### Which of the crystals that contain indium has the wanted mean nearest-neighbour distance

Goal: which of 12 crystals that contain indium has a mean nearest-neighbour distance of 1.855 Å, within 0.040 Å? Mean nearest-neighbour distance calculated one candidate at a time, with rev-vdW-DF2 in VASP 6.6.1.

Candidates and their mean atomic mass, known in advance:

| candidate | mean atomic mass (u) |
|---|---|
| AlInTeSe (P3m1) | 87.09 |
| InCl (Cmcm) | 75.13 |
| AlIn2B3N6 (P3m1) | 31.09 |
| In2B2PN3 (P-6m2) | 40.53 |
| In4Se3S (P3m1) | 91.03 |
| GaInBN3 (Cmcm) | 39.56 |
| GaInS2 (Cm) | 62.17 |
| InAuIN (R3m) | 113.17 |
| BaInH2N (P-6m2) | 53.63 |
| In4B2P3N3 (P3m1) | 51.32 |
| MgIn2S4 (P6_3mc) | 54.60 |
| In2BrCl (Amm2) | 86.25 |

Among crystals that contain indium, earlier results link a higher mean atomic mass to a larger mean nearest-neighbour distance in most cases. The choice follows this.

InAuIN first. Result: 2.535 Å.

The value is too high. With a lower mean atomic mass of 75.13 u, InCl is next and gives 2.870 Å.

InCl does not follow the rule. Other factors besides mean atomic mass matter. Going on. Over target, so lower mean atomic mass next. Candidate AlIn2B3N6, mean atomic mass 31.09 u. Result: 1.845 Å.

So this crystal meets the target of 1.855 Å. Search finished after three runs.